**Finding the biaxial strain in the (001) plane that gives La2CuAuSe4 (Pma2) a target band gap**

This search looks for the biaxial strain in the (001) plane that brings the band gap of La2CuAuSe4 (Pma2) to 1.02 eV, to within 0.01 eV, using PBEsol calculations in VASP. Calculations can be performed at -3.6, -2.4, -1.2 and 0 % only.

The first run, at 0 %, gives 0.96 eV. Only settings on one side of the first run remain, since that run sat at the end of the range and fell below the target. Running -2.4 % gives 1.08 eV. From the last two runs, a linear estimate places the target at about -1.2 %. At -1.2 %, the nearest setting available, the result is 1.02 eV. The target of 1.02 eV is met within the tolerance after three runs.